To see where the minimum direct gap of SrHf2PbO6 (Pmm2) comes to 3.0 eV within 0.1 eV, I varied the biaxial strain in the (001) plane and calculated each case with PBE in GPAW. Runs are possible only at -3, -1.5, 0, +1.5 and +3 %.

The first calculation was at 0 %. It came out at 3.4 eV. Since the value was too high and one run says nothing about the direction, I checked +1.5 % too and found 3.2 eV. Following a straight line through the last two results, I expected the target near +3.0 %. So I tried +3 %, the nearest setting, and got 3.0 eV. This is close enough to 3.0 eV, and the search ended with that run.

Below are all the runs I just described, in the order I made them.

```
strain (%)  minimum direct gap (eV)
0                               3.4
1.5                             3.2
3                               3.0
```